We looked for a maximum zone-centre phonon frequency without LO shift of 172 cm⁻¹, within 20 cm⁻¹, among 8 crystals of space group P3m1. One candidate at a time was calculated with MACE-MPA-0 in MACE 0.3.16. The mean nearest-neighbour distance of each candidate is known from earlier calculations and is listed below.

```json
[
  {"candidate": "NiAuSnSb", "mean nearest-neighbour distance (Å)": 2.67},
  {"candidate": "AlGa2AsN2", "mean nearest-neighbour distance (Å)": 2.04},
  {"candidate": "ZnCdTeSe", "mean nearest-neighbour distance (Å)": 2.60},
  {"candidate": "ZrTaNbO6", "mean nearest-neighbour distance (Å)": 2.14},
  {"candidate": "NbMoSiC", "mean nearest-neighbour distance (Å)": 2.31},
  {"candidate": "Al3In3As2N4", "mean nearest-neighbour distance (Å)": 2.13},
  {"candidate": "VCr2WN4", "mean nearest-neighbour distance (Å)": 2.06},
  {"candidate": "LaY2AlO6", "mean nearest-neighbour distance (Å)": 2.20}
]
```

Earlier results for crystals of space group P3m1 show that those with a larger mean nearest-neighbour distance mostly have a lower maximum zone-centre phonon frequency without LO shift. This trend guides the choice of candidates.

For the first candidate, AlGa2AsN2, the maximum zone-centre phonon frequency without LO shift came out as 595 cm⁻¹. To lower the result, the next candidate needed a larger mean nearest-neighbour distance. ZnCdTeSe, with 2.60 Å, gave 182 cm⁻¹. It is therefore the crystal that was looked for. The search required two runs.